Which of 12 crystals that contain sulfur has a maximum zone-centre phonon frequency without LO shift of 236.1 cm⁻¹ within 30.0 cm⁻¹? The maximum zone-centre phonon frequency without LO shift is calculated with PBE in VASP 6.6.1, one candidate at a time.

Known values of mean atomic mass for the candidates are given below.

\begin{tabular}{lrr}
\hline
candidate & structure & mean atomic mass (u) \\
\hline
BeSO4 & I-4 & 18 \\
CdHSCl & P6\_3mc & 45 \\
Lu2ZnS4 & spinel & 78 \\
Cd3HgSe2S2 & Cm & 95 \\
CuBiSCl2 & Cmcm & 75 \\
Be3HgTe2S2 & R3m & 68 \\
Yb2SO & P4/mmm & 99 \\
Hg4TeSe2S & P3m1 & 140 \\
ZnGaS2Cl & P2/m & 47 \\
K2S3 & Cmc2\_1 & 35 \\
V2SiS2N2 & P-6m2 & 32 \\
Zn3SeS2 & P3m1 & 57 \\
\hline
\end{tabular}

For crystals that contain sulfur, earlier results indicate that the maximum zone-centre phonon frequency without LO shift is mostly lower where the mean atomic mass is higher. This guides the choice. For the first candidate, ZnGaS2Cl, the maximum zone-centre phonon frequency without LO shift is 373.6 cm⁻¹. The value exceeds the target, so Zn3SeS2, with a higher mean atomic mass of 57 u, comes next and gives 317.5 cm⁻¹. A linear estimate from the last two results places the target at a mean atomic mass of about 72 u. The closest remaining candidate is CuBiSCl2, at 75 u, which gives 309.5 cm⁻¹. Being too high, the result calls for a higher mean atomic mass. Lu2ZnS4, with 78 u, gives 338.3 cm⁻¹. Contrary to the rule of thumb, the result moved away from the target with Lu2ZnS4. Factors other than the mean atomic mass play a role, and we go on. Since the result is too high, we turn to a higher mean atomic mass and take Cd3HgSe2S2 (95 u). It gives 257.4 cm⁻¹. It is thus the crystal sought, identified after five runs.